Using MACE-MPA-0 in MACE 0.3.16, we look for the share of Te replaced by S at which GeTe (R3m) reaches a lattice parameter c of 10.18 Å, allowing 0.05 Å either way. The available settings are 0, 25, 50 and 100 %, and no others can be run.

We start at 0 % and get 11.13 Å. With the first run at one end of the range and its value too high, the remaining choices all lie on one side. Running 50 % gives 10.59 Å. A linear estimate from the last two runs gives about 88 %. The nearest setting we can use is 100 %, and it gives 10.15 Å. This falls inside the tolerance, so the search is finished.